We want the share of Li replaced by Na at which Li2Se (antifluorite) has a density of 2.64 g/cm³, give or take 0.01 g/cm³. The runs below use PBE+D3 in CP2K. The settings available are 0, 37.5, 50, 87.5 and 100 %. No other values can be run.

The run at 37.5 % is the starting point, and it yields 2.81 g/cm³. Too high, but a single run doesn't show the trend. A second run at 50 % gives 2.76 g/cm³.

Fitting a straight line to the last two runs suggests 80 %. The closest setting on offer is 87.5 %, and the result is 2.67 g/cm³. The linear estimate through the last two runs is about 100 %. Running the nearest setting, 100 %, gives 2.64 g/cm³. The result is within the tolerance around the target, which ends the search after four runs.